The question was which of 9 crystals of space group P-6m2 that contain sulfur has a formation energy of −0.14 eV/atom, within 0.02 eV/atom. I calculated the formation energy one candidate at a time with rVV10 in the unnamed code. The table below collects the volume per atom of the candidates from earlier calculations.

\begin{tabular}{lr}
\hline
candidate & volume per atom (Å³) \\
\hline
VFeSe2S2 & 18.56 \\
NbReMo2S8 & 18.91 \\
TiMo3S8 & 18.78 \\
TaFeSe2S2 & 19.79 \\
MoSnS4 & 20.73 \\
GaTlSeS & 27.16 \\
GaAgSeS & 25.37 \\
ZrVTe2S2 & 22.98 \\
NbFeSe2S2 & 19.75 \\
\hline
\end{tabular}

Earlier results for crystals of space group P-6m2 that contain sulfur show that those with a larger volume per atom mostly have a higher formation energy as well, so I used that to guide the choice.

Starting with TaFeSe2S2, I got a formation energy of −0.67 eV/atom. Since the result was too low, I moved to a crystal with a larger volume per atom, GaAgSeS (25.37 Å³), and got −0.14 eV/atom. Since this is within the tolerance, this crystal is the answer, found after two runs.